At which thickness of a film with (001) faces does the band gap of SiO2 (P4_12_12) reach 3.831 eV, within 0.010 eV? Calculations with PBEsol in the unnamed plane-wave code answer this. For this question the available settings are 5.3, 10.6, 15.8 and 21.1 Å, and the answer must be drawn from among them.

A first calculation at 15.8 Å yields 3.795 eV.

The value is too low. Since one run alone does not show which way to go, we make a second at 5.3 Å, which gives 3.378 eV.

Turning round after a step in the wrong direction, we try 21.1 Å and find 3.832 eV.

The result meets the target of 3.831 eV within the tolerance, which ends the search after three runs.

All runs discussed so far are collected in the following table, in the order in which they were carried out.

```
thickness (Å)  band gap (eV)
15.8                   3.795
5.3                    3.378
21.1                   3.832
```